Crystals with the wurtzite structure: search for a set band gap

The aim was to find which of 10 crystals with the wurtzite structure had a band gap of 1.0 eV, within 0.1 eV. The band gap was calculated with r2SCAN in VASP, one candidate at a time. Before these calculations, all structures had been relaxed using PBEsol. The mean atomic mass was already known for every candidate, as listed below.

| candidate | mean atomic mass (u) |
|---|---|
| GaP | 50.3 |
| GeSn | 95.7 |
| HgTe | 164.1 |
| BP | 20.9 |
| AlP | 29.0 |
| AgBr | 93.9 |
| BN | 12.4 |
| MnTe | 91.3 |
| ZnO | 40.7 |
| PtSi | 111.6 |

Among crystals with the wurtzite structure, a higher mean atomic mass had mostly gone with a smaller band gap in earlier results, and the candidates were chosen accordingly.

AlP was calculated first and gave 2.3 eV. Since the value was above the target, the search moved to a higher mean atomic mass with GaP, at 50.3 u, which gave 1.8 eV. A straight line through the last two results put the target at a mean atomic mass of about 84.4 u. Of the remaining candidates, MnTe (91.3 u) came nearest and gave 0.6 eV. After three runs, the search was closed with no crystal found. The guiding rule and the earlier results placed the mean atomic mass of the wanted crystal between 50.3 u and 91.3 u. No candidate left to try lay in this interval. The nearest value obtained was 0.6 eV, for MnTe.